The mean nearest-neighbour distance of ZrHf4N5 (R-3m) as a function of the biaxial strain in the (010) plane

The question here is which biaxial strain in the (010) plane brings the mean nearest-neighbour distance of ZrHf4N5 (R-3m) to 2.2474 Å within 0.0006 Å, and we address it with PBEsol in VASP. Only the settings 0, +1, +2 and +3 % were available for the calculations, and any answer must be drawn from them.

The search opens with a run at +1 %, which gives 2.2444 Å. The value so far was too low. Because stretching a crystal usually moves its atoms apart, the next run used +3 %, which gave 2.2520 Å. A linear estimate from the last two runs points to about +1.8 %, so we run at +2 %, the closest available setting, and obtain 2.2477 Å. This lies within the tolerance, so the search ends here.